Which biaxial strain in the (001) plane gives TiNiSi2 (P4/mmm) an in-plane stress of −5.448 GPa, within 0.800 GPa? We address this with PET-OMat-S calculations in UPET. Calculations are available only at -3, -1.5, +1.5 and +3 %.

Our first run uses −1.5 % and returns −3.617 GPa.

The result to date is too high. The next step follows from the fact that more stretching needs more tensile stress. Setting −3 % gives −7.843 GPa. The closest result, −3.617 GPa, comes from −1.5 %. It still lies outside the tolerance. The target of −5.448 GPa lies between the results of the neighbouring settings −3 % and −1.5 %. A linear interpolation between them gives about −2.1 %. No setting therefore satisfies the target.